At which pressure does the band gap of ZnS (zinc blende) come to 2.22 eV, within 0.01 eV? Calculations with WC in GPAW 26.7.0 are used to answer this. Calculations are available only at the following settings: 0, 1.5, 3, 4.5 and 6 GPa.

The first run, at 0 GPa, gives 2.06 eV. With the first value too low at an end of the available range, all remaining settings lie on one side of it. Next comes 1.5 GPa, at which the result is 2.14 eV.

A linear estimate from the last two runs puts the target at about 3.0 GPa. The closest setting available is 3 GPa, and it gives 2.22 eV. As this falls within the tolerance, the search is complete.